It is to be found which of 10 crystals that contain tellurium reaches an elastic constant C11 of 56.54 GPa to within 0.80 GPa. For this, PBEsol+D3 calculations in SIESTA 5.4.2 are run on one candidate at a time.

Values of volume per atom from earlier calculations are given below for each candidate.

```
candidate   structure  volume per atom (Å³)
Cd2HgTe2Se      I-4m2                  31.9
ZnCdTe2          P3m1                  30.9
Cd4TeSe3        P-43m                  29.0
Al2TeSe           R3m                  27.4
Cd4TeS3          P3m1                  25.9
Ga2TeSe         P-6m2                  27.1
InTe         P6_3/mmc                  34.8
ZnCdTe2           R3m                  30.6
P2Te2Se          R-3m                  23.5
Zn4TeSe3        P-43m                  23.6
```

For crystals that contain tellurium, it is known from earlier results that a larger volume per atom mostly goes with a lower elastic constant C11. Candidates are chosen with this in mind.

A first calculation was made for ZnCdTe2 (P3m1), giving 72.49 GPa. Since the result was too high, InTe was chosen next for its larger volume per atom of 34.8 Å³. A value of 56.85 GPa was obtained. Since this crystal meets the target, it is taken as the result of the search, which required two runs.